### Selecting from crystals with the cubic perovskite structure by elastic constant C11

Which of 12 crystals with the cubic perovskite structure has an elastic constant C11 of 295 GPa? A deviation of up to 6 GPa is accepted. The elastic constant C11 is computed with MACE-MPA-0 in MACE 0.3.16, for one crystal after another.

Earlier calculations give the formation energy for every candidate. They are listed below.

```
candidate  formation energy (eV/atom)
YBO3                           -2.402
TiGeO3                         -2.076
ScAlO3                         -3.004
AlGaO3                         -1.779
ZrGeO3                         -2.092
CaHfO3                         -3.406
BaRuO3                         -1.860
BaTiSe3                        -1.420
BaPbO3                         -1.828
SrZrO3                         -3.351
SrTiO3                         -3.296
SrHfO3                         -3.523
```

Among crystals with the cubic perovskite structure, a higher formation energy mostly goes with a lower elastic constant C11. The search uses this to choose the next candidate.

1. The search starts with YBO3. The result is 323 GPa.
2. The result lies above the target. The search moves to a higher formation energy. The next candidate is TiGeO3, with -2.076 eV/atom. It yields 272 GPa.
3. From the two latest results, a linear estimate puts the target at a formation energy of -2.223 eV/atom. The next candidate is ZrGeO3, whose formation energy is -2.092 eV/atom. The calculation gives 278 GPa.

The search ends without a match. The results so far and the search rule place the wanted formation energy between -2.402 eV/atom and -2.092 eV/atom. None of the untried candidates has a value in that range. The closest result was for ZrGeO3, with 278 GPa.